Calculations with MACE-MPA-0 in MACE 0.3.16 were used to determine the strain along [001] under uniaxial stress for which In7Pd3 (Im-3m) reaches a density of 8.456 g/cm³, within 0.007 g/cm³. Calculations are available only at -1.2, 0, +1.2 and +2.4 %, so the answer is limited to these settings.

We started at +2.4 %, which gives 8.329 g/cm³.

So far the result is too low. Because stretching a crystal usually lowers its density, the search continued with 0 % and obtained 8.418 g/cm³.

By a linear estimate from the last two results the target lies near −1.0 %, so the next run was at −1.2 %, the closest available, giving 8.460 g/cm³.

With this the target of 8.456 g/cm³ is met within the tolerance, and the search is complete.